The aim is a minimum direct gap of 1.069 eV (tolerance 0.008 eV) for Zn3SeS2 (C222), to be reached by varying the strain along [010] under uniaxial stress. Calculations use PBE in Quantum ESPRESSO. Only the settings -2.4, -1.2, 0, +1.2 and +2.4 % are admissible for the calculations.

Starting from 0 %, the calculation gives 1.038 eV. With the result below the target and only one point available, a run at -1.2 % tests the direction. It returns 1.073 eV. This value falls inside the tolerance, which concludes the search. An interpolation between runs gives about -1.06 % for exactly 1.069 eV.